Suppose we need ZrTi3O8 (P-4m2) with a band gap of 2.04 eV, within 0.01 eV. Which biaxial strain in the (110) plane achieves this? Calculations with revPBE in ABINIT will tell. Structural relaxation was not part of these runs: it had been done before with r2SCAN. Calculations are available only at the following settings: -3.6, -2.4, -1.2 and 0 %.

Starting at 0 %, the calculation yields 2.13 eV.

Our first choice was an extreme setting, and it produced a value that is too high. Only one side of the range is left to search. Running -2.4 % gives 2.04 eV.

This is within the tolerance, so the search ends.